I search for the biaxial strain in the (001) plane at which the density of MgCd2 (C2/m) comes to 6.79 g/cm³, accepting a deviation of 0.01 g/cm³. Each run is a PBEsol calculation in SIESTA. Runs are only possible at -1, 0, +1 and +2 %.

My first calculation is at 0 %, and the result is 6.71 g/cm³. The result is too low. I know that stretching a crystal usually lowers its density, so the next setting is -1 %. It gives 6.79 g/cm³. With this I have met the target of 6.79 g/cm³ after two runs.